**Finding a crystal with a given density of states at the Fermi level among crystals that contain sulfur**

Our task is to find, among 9 crystals that contain sulfur, a crystal with a density of states at the Fermi level of 0.887 states/eV per atom, within 0.020 states/eV per atom. Each candidate is calculated in turn with rVV10, using VASP. From earlier calculations we already know the mean nearest-neighbour distance of each candidate, as listed in the following table.

```
candidate  structure  mean nearest-neighbour distance (Å)
VWTe2S2         P3m1                                 2.53
ZrWTe2S2        P3m1                                 2.64
Cd4TeSeS2       P4mm                                 2.68
Re2SeS3         P3m1                                 2.45
V3Se2S4        P-3m1                                 2.41
ReMoS4         P-6m2                                 2.43
NbWTe2S2        P3m1                                 2.59
Mo3Se2S4       P-3m1                                 2.48
WSnSeS3         P3m1                                 2.56
```

Earlier results for crystals that contain sulfur show that those with a larger mean nearest-neighbour distance mostly have a lower density of states at the Fermi level, and this guides our choice among the candidates.

Beginning with ZrWTe2S2, we find a density of states at the Fermi level of 0.429 states/eV per atom. To raise the result, a candidate with a smaller mean nearest-neighbour distance is selected: Re2SeS3 (2.45 Å), giving 0.881 states/eV per atom. The calculation for Re2SeS3 gives 0.881 states/eV per atom, which meets the target, so the search ends after two runs.